A search is made among 15 crystals of three elements for a Young's modulus of 364 GPa, within 10 GPa. One candidate at a time is calculated, with AM05 in SIESTA.

Earlier calculations give the following values of volume per atom for the candidates.

```
candidate	volume per atom (Å³)
GaB3P4 (P-43m)	13.721
TiSiO4 (Cmmm)	9.166
Cs3KAu4 (Im-3m)	35.938
YScCu2 (P4/mmm)	18.204
CuAg3Br4 (P-43m)	28.125
NaMgBi (P4/nmm)	28.984
GeSn2S3 (P-3m1)	22.603
Ga2CdO4 (I-4)	14.470
MoSiAs (P4/nmm)	15.194
ScGaN2 (R-3m)	10.371
CaIn2Te4 (I-4)	35.348
Pb2SeS (P4/mmm)	27.811
InCu2Sb (P-6m2)	18.622
BaYO3 (Imma)	16.656
MgSn2As2 (R-3m)	24.191
```

Earlier results for crystals of three elements show that those with a larger volume per atom mostly have a lower Young's modulus. This was used to guide the choice.

MoSiAs is calculated first. Its Young's modulus comes out as 233 GPa. To bring the result up, ScGaN2 is calculated next, with a smaller volume per atom of 10.371 Å³. It gives 287 GPa. The value lies below the target. A smaller volume per atom is therefore sought, and TiSiO4, at 9.166 Å³, gives 365 GPa. The target of 364 GPa is met by this crystal. The search is complete after three runs.